We look among 10 crystals of four elements for an effective electron mass of 0.45 mₑ within 0.02 mₑ, calculating one candidate after another with PBE in CP2K 2026.2. The geometries come from an earlier relaxation with PBEsol.

Band gap for each candidate, from earlier calculations:

```
candidate            band gap (eV)
LaLuAl2O6 (I-42m)             3.81
HfAl2PbO6 (P4/mmm)            2.21
NaLuHf2O6 (Pmm2)              3.21
BaCaSn2O6 (P4/mmm)            1.01
Y2ScGaN4 (R-3m)               0.58
ZrHf2SnO8 (P-4m2)             2.62
Li2NbSbO6 (R-3)               2.77
Cs2Pb2Br3Cl3 (Pmmm)           1.45
Al2Ga3Sb4As (Imm2)            0.35
AlGaIn2O6 (R-3)               1.99
```

The choice is guided by earlier results for crystals of four elements: a larger band gap mostly means a larger effective electron mass. For BaCaSn2O6, tried first, the effective electron mass comes out at 0.17 mₑ. Too low. Next is ZrHf2SnO8, whose band gap is larger (2.62 eV). Result: 0.44 mₑ. The result meets 0.45 mₑ within the tolerance, and this crystal is the one looked for.